The aim is to find the thickness of a film with (11-20) faces at which the minimum direct gap of MgBe2As2 (P-3m1) reaches 2.21 eV, within 0.06 eV. Calculations with LAK in VASP are used to answer this. Structural relaxation was carried out in advance with r2SCAN, and the values were calculated for those structures. Runs can be performed at 3.8, 7.5, 11.3 and 15.1 Å, and at no settings in between.

The first run, at 15.1 Å, gives 1.09 eV. The opening run sat at one end of the available settings, and the value it produced was too low. The remaining candidates all lie on one side, so 11.3 Å comes next. Its result is 1.30 eV. The result moved toward the target without reaching it, and we continue to 3.8 Å, which yields 2.23 eV. This is within the tolerance of the target, so the search ends here.